## Finding the strain along [001] under uniaxial stress that gives ScNbO4 (P2/c) a target minimum direct gap

The task is to find the strain along [001] under uniaxial stress that gives ScNbO4 (P2/c) a minimum direct gap of 6.081 eV, to within 0.009 eV. The runs use HISS in the unnamed plane-wave code. Calculations are available only at the following settings: -2, -1, 0, +1 and +2 %.

The search begins at -2 %, with a result of 6.214 eV. Starting at an extreme setting gave a value above the target. The remaining candidates therefore all lie on one side, and -1 % is tried next. The result is 6.171 eV. From the last two runs, a linear estimate gives about +1.1 %. The closest available setting, +1 %, yields 6.077 eV. With this value inside the tolerance, no further runs are needed.